Search log for Ni2CuSn (Ama2): which biaxial strain in the (001) plane gives a strain normal to the plane of 2.749 %, with a tolerance of 0.200 %? Each point is a PBEsol calculation in VASP 6.6.1. Runs can be done at -2.4, -1.2, +1.2 and +2.4 % only.

First run at +2.4 %: -2.048 %. With the value too low and the fact that a crystal that is stretched in a plane usually gets thinner across it, -1.2 % is the next setting to run. It yields 1.285 %.

From the last two runs, a linear estimate gives roughly -2.8 %. The closest setting that can be run is -2.4 %, and it yields 2.802 %. That is within tolerance, so the search stops here.